Which biaxial strain in the (0001) plane yields an effective hole mass of 0.403 mₑ (within 0.004 mₑ) for HfSn2S6 (P-3m1)? We answer with r2SCAN+D3(BJ) calculations in GPAW. Only -3, -2, -1 and 0 % are available as settings for the runs.

The first run, at -2 %, gives 0.394 mₑ. The result lies below the target. To find the direction, we run at -1 %, which yields 0.403 mₑ. This matches the target 0.403 mₑ within the tolerance, so no further run is needed. The search uses two runs.